**Finding the shear strain ε_xy that gives Rh (fcc) a chosen shortest interatomic distance**

We want to know at which shear strain ε_xy the shortest interatomic distance of Rh (fcc) reaches 2.660 Å, within 0.003 Å. We answer this with PBEsol calculations in the unnamed plane-wave code. Runs are available at 0, +0.29, +0.57, +0.86, +1.14, +1.43, +1.71 and +2 % and at no other settings.

We begin at 0 % and obtain 2.674 Å. With the first run at a limit of the range and its value too high, the remaining choices all lie on one side. The run at +0.57 % yields 2.659 Å. That is within the tolerance, and the search stops here, after two runs in total.